Our goal here is a volume per atom of 11.64 Å³ for MgZn2O3 (P3m1), within 0.02 Å³. We vary the pressure and calculate each setting with rigid-ion Morse in LAMMPS. The settings we can actually compute are 0, 2, 4 and 6 GPa, and that is the full list.

Our first try is at 0 GPa, and it comes out at 11.80 Å³.
Right now we are too high. Here the physics helps: pressure lowers the volume per atom. That points us to 2 GPa, which gives 11.64 Å³.
This one lands close enough to 11.64 Å³, inside the tolerance, and the search ends.